### Locating the share of Ge replaced by Si at which GeO2 (Pbcn) attains a given lattice parameter a

For GeO2 (Pbcn), the question is which share of Ge replaced by Si brings the lattice parameter a to 4.2308 Å, within 0.0100 Å. This is answered by calculations with PBEsol in VASP. Runs are limited to 0, 25, 50, 75 and 100 %, and no intermediate settings are available.

Starting at 75 %, we obtain 4.1449 Å. Because this is below the target and one run cannot show the trend, a second run at 100 % is needed. It yields 4.0835 Å. A straight line through the last two runs reaches the target at about 40 %. The nearest available setting is 50 %, which gives 4.2062 Å. This step went the right way without reaching the target. Continuing in the same direction to 25 % gives 4.2652 Å. No setting meets the tolerance. The target of 4.2308 Å lies between the results for the neighbouring settings 25 % and 50 %, but neither is close enough. The closer of the two is 50 %, with 4.2062 Å, and a straight line between the two results reaches the target at about 40 %.